The biaxial strain in the (0001) plane at which InCuO2 (P6_3/mmc) attains a chosen band gap

Here the question is at which biaxial strain in the (0001) plane the band gap of InCuO2 (P6_3/mmc) comes to 1.47 eV (within 0.01 eV). Calculations with HSE06 in the unnamed plane-wave code provide the answer. The crystal structures had been relaxed with PBE before these calculations. Runs are available at 0, +1.2, +2.4 and +3.6 % and at no other settings.

The first run, at 0 %, gives 1.50 eV. Because the first run was already at a limit of the range and came out too high, the remaining choices all fall on one side. +2.4 % was next in line and produced 1.43 eV. From a straight line through the last pair of results, the target should be reached near +1.0 %. The nearest setting available to us is +1.2 %, and it yields 1.47 eV. The result falls within the tolerance, so this setting is the one we keep.